This search finds the thickness of a film with (11-20) faces that brings the electron affinity of MgZnSe2 (R3m) to 3.386 eV, with a tolerance of 0.010 eV. All runs were done with HSE06 in the unnamed plane-wave code. Keep in mind that the geometries come from an earlier relaxation with PBEsol. Keep in mind that the calculations are available at 6.1, 8.2, 10.2 and 12.2 Å and at no other settings.

Run 1 is at 6.1 Å and yields 3.132 eV. Starting from an extreme setting, the first result was too low. Settings on that side are exhausted by definition, so we move inward to 10.2 Å. The result there is 3.303 eV.

The last change helped but fell short. Pushing on to 12.2 Å yields 3.387 eV. That meets the target within the tolerance, which ends the search after three runs.